The question: which of 10 crystals of space group R-3m has a density of 5.38 g/cm³, within 0.30 g/cm³? We calculate the density with SCAN in VASP 6.6.1, one candidate at a time. We start from the known mean atomic mass of each candidate:

| candidate | mean atomic mass (u) |
|---|---|
| LiLaO2 | 44.5 |
| Mg6SbAs3 | 49.2 |
| ReW4 | 184.3 |
| GaPb | 138.5 |
| TlPb | 205.8 |
| Hf8C5 | 114.5 |
| InPb | 161.0 |
| Sb | 121.8 |
| Zr5Al2C3 | 54.6 |
| Ti2InFe4As | 63.6 |

Earlier results give a guide for crystals of space group R-3m: when the mean atomic mass is higher, the density is mostly higher as well.

The first candidate is Sb, and its density comes out as 6.72 g/cm³. The value is too high. Going to a lower mean atomic mass, the next candidate is Ti2InFe4As at 63.6 u, giving 8.45 g/cm³. The result for Ti2InFe4As moved away from the target, against the rule of thumb, so the mean atomic mass is not all that counts. We carry on with the search. Since the result is above the target, we pick LiLaO2, with a lower mean atomic mass of 44.5 u. Result: 4.17 g/cm³. Going by a straight line through the last two points, a mean atomic mass of about 49.9 u should hit the target. The nearest candidate left is Mg6SbAs3 (49.2 u), giving 3.35 g/cm³. The rule of thumb fails for Mg6SbAs3, whose result moves away from the target. The mean atomic mass is not everything, so the search goes on. Since the result is below the target, we pick Zr5Al2C3, with a higher mean atomic mass of 54.6 u. Result: 5.50 g/cm³. That matches 5.38 g/cm³ within the tolerance, so this crystal is our answer.